# Mg2Zn5O7 (R3m): finding the pressure that gives a chosen lattice parameter c

Which pressure brings the lattice parameter c of Mg2Zn5O7 (R3m) to 53.47 Å, within 0.09 Å? Calculations with PBEsol, carried out in VASP 6.6.1, settle this. The settings open to calculation are 0, 4, 8, 12 and 16 GPa.

We begin at 0 GPa. The result is 55.20 Å. At this stage the value is too high. Because pressure usually shortens the lattice parameters, the search moves to 4 GPa. The result is 54.69 Å.

A straight line through the last two runs reaches the target at about 13.6 GPa. The nearest available setting is 12 GPa, and it gives 53.83 Å. The last two runs define a straight line. It meets the target at roughly 15.3 GPa, so the next run is at 16 GPa. The value is 53.46 Å. With this result the target is met within the tolerance. In total the search took four runs.